The question is at what pressure the lattice parameter a of CaSiO3 (cubic perovskite) reaches 3.5522 Å, to within 0.0020 Å. It is answered by calculations with PBEsol in ABINIT. Only 0, 3, 6 and 9 GPa are on offer as run settings.

A first calculation at 0 GPa comes out at 3.5665 Å. Current result too high. Physically, pressure usually shortens the lattice parameters. That points towards 6 GPa, which returns 3.5374 Å. Drawing a straight line through the last two points puts the target near 2.9 GPa. We run the nearest available setting, 3 GPa, and get 3.5516 Å. This meets the target of 3.5522 Å to within the tolerance, and the search ends.